# Finding the strain along [010] under uniaxial stress at which BC2N (Pmm2) attains a chosen volume per atom

The aim here is to find at which strain along [010] under uniaxial stress the volume per atom of BC2N (Pmm2) comes to 6.159 Å³, within 0.010 Å³. I answer this with PET-OMat-S calculations in UPET. Calculations can be carried out only at the following settings: 0, +1.5, +3 and +4.5 %.

I started the search at +3 %, which gave 6.078 Å³. It is known that stretching a crystal usually gives it more volume. As my value so far was too low, I moved to +4.5 %, where the calculation gave 6.154 Å³. This meets the target: at +4.5 % the value is 6.154 Å³, reached after two runs.